Adjusting pressure to reach a set lattice parameter a for InCu2Au (F-43m)

Aim: find the pressure at which InCu2Au (F-43m) has a lattice parameter a of 6.05 Å, within 0.01 Å. Calculations with PBEsol+D3(BJ) in GPAW. Settings that can be run are limited to 0, 4, 8, 12 and 16 GPa.

Initial setting 4 GPa. Result: 6.13 Å. The value is too high. Pressure usually shortens the lattice parameters, so the search moves to 12 GPa, which gives 6.05 Å. The target was 6.05 Å, and this result is within tolerance. Done.